Sought is the thickness of a film with (10-10) faces at which AlP (wurtzite) has a minimum direct gap of 2.93 eV (within 0.01 eV). Calculations with HSE06@PBE in GPAW are used for this. All structures had been relaxed beforehand, with PBEsol. Runs can be performed at the following settings only: 6.7, 10, 13.4 and 16.7 Å.

First, 10 Å is tried. This gives 2.73 eV. The value is too low. Since the direction is not yet known, 13.4 Å is tried next, and 2.70 eV is obtained.

The direction was wrong, so the other side is tried at 6.7 Å. This yields 2.93 eV. The target of 2.93 eV is reached within the tolerance. No further settings were tried.